Our target is a strain normal to the plane of 2.088 % for Ti2SiGe (Pmmm), with a tolerance of 0.200 %. The quantity to vary is the biaxial strain in the (001) plane. Calculations are done with PBE in SIESTA. The calculations are limited to the settings -1.5, -0.75, +0.75 and +1.5 %.

Start with a run at -0.75 %. This gives 1.126 %. We have a value that is too low. It is known that a crystal that is stretched in a plane usually gets thinner across it. That points the search toward -1.5 %. With -1.5 % we obtain 2.225 %.

The result agrees with the target 2.088 % within the tolerance. We stop after two runs. A finer estimate by interpolation puts exactly 2.088 % at about -1.407 %.